### Search for a target ionisation energy among films with (001) faces

Using HSE06@PBE in GPAW, the ionisation energy of 12 films with (001) faces is calculated one candidate at a time until one lies within 0.1 eV of 8.4 eV. Before these calculations, all structures had been relaxed with PBE. Earlier calculations give the band gap for every candidate, as shown in the following table.

| candidate | crystal structure | film | band gap (eV) |
|---|---|---|---|
| MgZnS2(001) | – | 10 Å, Zn at the surface | 1.2 |
| MgO(001) | rock salt | 4.3 Å | 4.8 |
| AlGaO3(001) | C2/m | 5.6 Å | 3.3 |
| WSBr(001) | F-43m | 10.1 Å | 1.5 |
| HfO2(001) | P2_1/c | 7.9 Å | 6.1 |
| MgS(001) | rock salt | 15.7 Å | 3.8 |
| MoPbO4(001) | I4_1/a | 15.4 Å | 4.1 |
| KSbSe2(001) | P2/c | 12.5 Å | 1.7 |
| Si2Ge(001) | C2/m | 4.5 Å, H-capped | 2.5 |
| KNaTe(001) | Pnma | 9.4 Å | 2.5 |
| BaS(001) | rock salt | 9.6 Å | 3.1 |
| CsGaS2(001) | C2/c | 13.8 Å | 3.7 |

The choice is guided by earlier results for films with (001) faces, in which a larger band gap mostly coincides with a higher ionisation energy.

For the first candidate, WSBr(001), the ionisation energy comes out as 4.9 eV.

The value is too low, so we turn to MgO(001), whose band gap is larger at 4.8 eV. Its result is 6.6 eV.

This lies below the target. With its larger band gap of 6.1 eV, HfO2(001) is calculated next and gives 8.4 eV.

This crystal meets the target of 8.4 eV within the tolerance, and the search stops.